Which of 13 crystals with the zinc-blende structure comes to a lattice parameter a of 6.053 Å, within 0.050 Å? Calculations with PBE in VASP, made one candidate at a time, answer this. The following table gives the known mean atomic mass for every candidate.

```
candidate,mean atomic mass (u)
AgS,70.0
IrBi,200.6
AlP,29.0
BeAs,42.0
CsRe,159.6
AgI,117.4
PtSb,158.4
FePt,125.5
TiAl,37.4
TaSi,104.5
AgCl,71.7
ErCl,101.4
InH,57.9
```

In earlier results for crystals with the zinc-blende structure, those with a higher mean atomic mass mostly had a larger lattice parameter a. I relied on this when choosing the next candidate.

1. A first calculation for AgI gave 6.623 Å.
2. This is too high, so I turned to a crystal with a lower mean atomic mass: InH, whose mean atomic mass is 57.9 u. It gave 5.216 Å.
3. I estimated the required mean atomic mass at about 93.3 u with a straight line through the last two points. ErCl, at 101.4 u, was the closest match left and gave 6.289 Å.
4. To bring the value down, I chose AgCl, whose mean atomic mass is lower at 71.7 u. Its result was 6.052 Å.

The calculation for AgCl gave 6.052 Å, which meets the target of 6.053 Å.